### Tuning of the mean nearest-neighbour distance of Mg3Zn2O5 (R-3m) by pressure

The pressure at which the mean nearest-neighbour distance of Mg3Zn2O5 (R-3m) reaches 2.118 Å within 0.002 Å is sought. It is determined by PBE calculations with the unnamed code. Only 0, 2, 4 and 8 GPa are supported as settings for new runs.

A first run is made at 8 GPa, giving 2.102 Å. It is known that pressure usually brings the atoms closer together. With the current value too low, 2 GPa was therefore chosen next, and 2.126 Å was obtained.

Linear estimation from the last two runs gives about 4.0 GPa. The run is made at 4 GPa, the closest available, with the result 2.118 Å. This is within the tolerance, and the search ends.

All runs described above are listed below in the order in which they were made.

| pressure (GPa) | mean nearest-neighbour distance (Å) |
|---|---|
| 8 | 2.102 |
| 2 | 2.126 |
| 4 | 2.118 |